The target is a density of 5.675 g/cm³ for AlGaInN3 (Cm), within 0.020 g/cm³. The setting to vary is biaxial strain in the (010) plane. Each run uses PBE in VASP. The settings at which a calculation may be performed are restricted to -2.4, -1.2, 0, +1.2 and +2.4 %.

Start at +1.2 %. The result is 5.425 g/cm³.

So far the result was too low. It is known that stretching a crystal usually lowers its density. That pointed to 0 % as the next setting. The run gave 5.514 g/cm³.

A straight line through the last two runs reaches the target at about −2.2 %. The nearest available setting is −2.4 %. It gives 5.685 g/cm³.

This is within the tolerance. The search ends here.